**Finding the share of V replaced by W that gives VIr (Cmmm) a target density**

Runs with r2SCAN in the unnamed code are used to find the share of V replaced by W at which the density of VIr (Cmmm) equals 19.188 g/cm³ within 0.300 g/cm³. Calculations are available only at the following settings: 0, 25, 50, 75 and 100 %.

A first calculation at 100 % yields 20.740 g/cm³. Starting at an extreme setting gave a value above the target. The remaining candidates therefore all lie on one side, and 75 % is tried next. The result is 19.300 g/cm³. The result is close enough to the target of 19.188 g/cm³, and the search stops here.